The question is at which pressure the volume per atom of CuSn3O4 (P4mm) reaches 15.18 Å³, within 0.08 Å³. Calculations with LDA in CP2K answer it. Only the settings 0, 1.5, 3 and 6 GPa are available for runs.

The first run, at 6 GPa, gives 14.13 Å³. It is known that pressure lowers the volume per atom. The value reached so far is too low. The next run therefore uses 1.5 GPa. Its result is 15.15 Å³. This lies within the tolerance, and the search ends.